Goal of this workflow: among 10 films that contain manganese, find one whose net spin moment per atom is within 0.06 μB of 1.20 μB. The candidates are calculated one at a time in CP2K 2026.2 at the LDA level. We started from structures that had been relaxed with PBEsol.

For reference, the candidates and their densities of states near the Fermi level from earlier calculations are:

```
candidate	crystal structure	film	DOS within 0.2 eV of the Fermi level (states/eV per atom)
MnNi2Sb(110)	Heusler	4.2 Å	0.7
MnCdCoSi(110)	P4mm	7.8 Å	0.7
MnSi(001)	P2_13	9.0 Å	0.6
Mn2CdSi(110)	P4/mmm	5.8 Å	0.9
MnCo2Si(110)	Heusler	5.9 Å	0.9
MnFe2Co(110)	P4mm	3.9 Å	1.1
MnFeCoNi(110)	Pmm2	4.0 Å	1.0
MnCoGe(11-20)	P6_3/mmc	4.0 Å	0.9
MnGe(001)	P2_13	9.4 Å	0.7
MnCo2Sb(110)	Heusler	8.4 Å	0.6
```

Previous results for films that contain manganese show net spin moment per atom mostly increasing with density of states near the Fermi level, so the candidates are chosen with that in mind.

For MnFe2Co(110), the first candidate, we get 2.73 μB.

The result is above the target. Next is MnNi2Sb(110), whose density of states near the Fermi level is lower at 0.7 states/eV per atom, and it comes out at 1.22 μB.

Since the value is within the tolerance, this is the crystal the search was meant to find.